Pt (fcc): density against share of Pt replaced by Ru

Search over share of Pt replaced by Ru for Pt (fcc). Goal: density = 16.487 g/cm³ within 0.500 g/cm³. Runs: PBEsol, VASP 6.6.1. Runs are available only at 0, 25, 50, 75 and 100 %.

At 100 %: 12.546 g/cm³. Result of the first run is below the target. That run already sat at the limit of the range, so the search can only move one way. 50 % gives 17.412 g/cm³. The results at 50 % and 100 % enclose the target, so 75 % is next. Result: 15.099 g/cm³. Neither 50 % nor 75 % gives a value within tolerance, although the target of 16.487 g/cm³ lies between the two results and no setting exists between them. 50 % is nearer, at 17.412 g/cm³. Interpolated setting for the target: about 60 %.